**Exercise: choosing from films with (010) faces by ionisation energy**

Out of 11 films with (010) faces, the aim was to find one with an ionisation energy of 5.2 eV, allowing 0.2 eV. Candidates were calculated one after another with LDA in SIESTA 5.4.2. The structures used here had first been relaxed with a different method, PBE. The band gap of each candidate was already known from earlier calculations and is listed below.

\begin{tabular}{lrrr}
\hline
candidate & crystal structure & film & band gap (eV) \\
\hline
GaIn5As6(010) & Cm & 19.5 Å & 0.21 \\
SrMgF4(010) & Cmc2\_1 & 14.7 Å & 6.09 \\
GeSn(010) & P2\_1/m & 6.6 Å, H-capped & 0.84 \\
Al2GaInN4(010) & Cm & 6.5 Å & 1.61 \\
Zn4SeS3(010) & Cm & 5.9 Å & 2.47 \\
Li2TaNbO6(010) & Amm2 & 6.6 Å & 3.74 \\
ZrO2(010) & P2\_1/c & 10.5 Å & 2.42 \\
Si2GeN4(010) & P2\_1/m & 7.5 Å & 0.83 \\
Ga2Se3(010) & Cc & 18.0 Å & 1.05 \\
Sc2AlInN4(010) & C2/m & 6.4 Å & 0.47 \\
Ga3SbAs2(010) & Imm2 & 12.6 Å & 0.52 \\
\hline
\end{tabular}

Among films with (010) faces, earlier results showed that the ionisation energy was mostly higher where the band gap was larger. The search followed this trend.

1. We began with GeSn(010) and obtained 4.7 eV.
2. The value lay below the target, so the search moved to a larger band gap. For Al2GaInN4(010), with 1.61 eV, the calculation gave 5.9 eV.
3. The linear estimate from the last two runs was a band gap of about 1.16 eV. Among the crystals left, Ga2Se3(010), at 1.05 eV, was nearest, and its calculation gave 5.6 eV.

After three runs, the search was stopped. The results gathered and the guiding rule placed the band gap of the wanted crystal between 0.84 eV and 1.05 eV, but no remaining candidate had a value there. Of the crystals computed, Ga2Se3(010) came closest, with 5.6 eV.